To identify which of 10 crystals that contain nickel has a maximum atomic spin moment of 0.851 μB within 0.080 μB, we compute the maximum atomic spin moment of individual candidates sequentially with WC in SIESTA. Structural relaxation preceded the present calculations and was carried out with PBEsol.

Earlier calculations provide the density of states near the Fermi level for every candidate, as summarised in the following table.

```
candidate           DOS within 0.2 eV of the Fermi level (states/eV per atom)
CrNiSe2 (P-3m1)                                                          0.59
FeNi2Pt (Cmmm)                                                           1.03
CoNi6Pt (R-3m)                                                           1.58
FeCo2NiB2 (Fmm2)                                                         1.00
MnFeCo4Ni2 (P3m1)                                                        1.12
Ni3Pd (Pmmm)                                                             1.64
Fe2CoNi (P4/mmm)                                                         1.16
Fe2Co3Ni3 (Pmmm)                                                         0.80
Ni2CuRu (R3m)                                                            1.29
Co2Ni2PdPt3 (P4mm)                                                       1.26
```

The choice of the next candidate is informed by earlier results for crystals that contain nickel, in which the maximum atomic spin moment tends to be smaller where the density of states near the Fermi level is higher.

The search starts with Fe2CoNi, which gives 2.768 μB. This result is too high, so a crystal with a higher density of states near the Fermi level is chosen next: Ni3Pd, with a density of states near the Fermi level of 1.64 states/eV per atom. It gives 0.711 μB. The linear estimate based on the preceding two results gives a density of states near the Fermi level of roughly 1.61 states/eV per atom. We therefore calculate CoNi6Pt (1.58 states/eV per atom), the closest remaining candidate, and obtain 1.880 μB. After three runs, no crystal satisfying the criterion was identified. The closest result is 0.711 μB for Ni3Pd. According to the guiding rule and the data collected, the sought crystal should exhibit a density of states near the Fermi level between 1.58 states/eV per atom and 1.64 states/eV per atom, and none of the candidates not yet examined lies there.